The question is which shear strain between [1-100] and [11-20] gives HfSeS (P3m1) a minimum direct gap of 2.22 eV, allowing 0.02 eV. It is settled by G0W0@PBE calculations in ABINIT. The geometries used here come from an earlier relaxation with PBE+D3(BJ). Of all possible settings, only 0, +1.5, +3 and +4.5 % are covered by calculations.

A first calculation at 0 % returns 2.42 eV. Too high a value at the very first setting, which lies at one end of the range, leaves settings on one side only. Of these, +1.5 % is tried next and gives 2.32 eV. Drawing a straight line through the two latest results puts the target near +3.0 %. At +3 %, the nearest setting, the result is 2.21 eV. The search is complete after three runs, since the result lies within the tolerance.